Selecting a crystal with a target minimum direct gap from crystals of space group C2

From 9 crystals of space group C2, a crystal with a minimum direct gap of 1.290 eV, within 0.080 eV, was sought. Each candidate was calculated individually with TPSS in VASP 6.6.1. Structural relaxation had been carried out beforehand with r2SCAN, and those structures were used without change. The search was guided by the known mean atomic mass of each candidate, given in the table below.

| candidate | mean atomic mass (u) |
|---|---|
| Si3GeO8 | 23.74 |
| Al2Ga3Sb5 | 87.19 |
| Si4Se7S | 58.10 |
| Ge4Se7S | 72.95 |
| AlGaCdTe2S2 | 75.49 |
| Sn4Se7S | 88.31 |
| Al2In3Sb5 | 100.72 |
| SnSeS | 76.58 |
| Zr4Se7S | 79.15 |

For crystals of space group C2, previous results indicated that a higher mean atomic mass was mostly accompanied by a smaller minimum direct gap. This trend was used to choose the next candidate.

The initial candidate, Si4Se7S, gave a minimum direct gap of 2.738 eV. Since the value exceeded the target, the next candidate had a higher mean atomic mass. This was Zr4Se7S (79.15 u), which gave 1.766 eV. According to a linear estimate, the target corresponded to a mean atomic mass of about 89.46 u. The next candidate was Sn4Se7S (88.31 u), which gave 1.537 eV. A linear estimate from the two most recent results put the target near a mean atomic mass of 98.19 u. The closest remaining candidate was Al2In3Sb5, with 100.72 u, which yielded 0.519 eV. The search ended without a match. From the results obtained and the rule that guided the search, the mean atomic mass of the wanted crystal was expected to lie between 88.31 u and 100.72 u, but none of the untried candidates fell in that range. The closest result was that of Sn4Se7S, at 1.537 eV.